Screening crystals that contain cadmium for a target lattice thermal conductivity at 300 K

The task is to find, among 11 crystals that contain cadmium, a crystal whose lattice thermal conductivity at 300 K is 7.74 W/(m K) to within 0.30 W/(m K). The lattice thermal conductivity at 300 K is computed with PBEsol in VASP 6.6.1, one crystal after another.

Earlier calculations give the Debye temperature of each candidate, as listed in the table below.

```
candidate         elastic Debye temperature (K)
Cd5TeSeS3 (R3m)                          190.87
CdS (P6_3mc)                             219.64
Cd2TeS (P-4m2)                           179.68
Cd3SeS2 (I-4m2)                          204.43
Cd2SeS (P3m1)                            195.92
ZnCd2Te3 (I-4m2)                         177.96
Cd3TeS2 (P3m1)                           187.57
Cd2HgSe3 (P3m1)                          165.98
Cd4SeS3 (P-43m)                          209.21
Cd4TeSe3 (P-43m)                         173.97
CdHgTeSe (Pmm2)                          151.77
```

Earlier results for crystals that contain cadmium show that those with a higher Debye temperature mostly have a higher lattice thermal conductivity at 300 K. We use this to decide which candidate to try next.

For CdHgTeSe, the first crystal we calculate, the lattice thermal conductivity at 300 K is 1.38 W/(m K).

As the value falls short of the target, the next candidate is chosen with a higher Debye temperature. This is Cd2SeS (195.92 K), which yields 7.85 W/(m K).

This is the crystal that meets the target of 7.74 W/(m K), so the search is complete.